We want the pressure at which HfTi2NbSi4 (Pmmm) has a volume per atom of 14.31 Å³. A deviation of up to 0.05 Å³ is acceptable. The calculations use PBEsol in GPAW. Only the settings 0, 2.5, 5, 7.5 and 10 GPa are open to us.

The starting point is 7.5 GPa. There the value is 14.55 Å³.

At this point the value is too high. A known fact helps here: pressure lowers the volume per atom. It points the search toward 10 GPa. The value for 10 GPa is 14.34 Å³. The result is close enough to 14.31 Å³. The search is complete after two runs.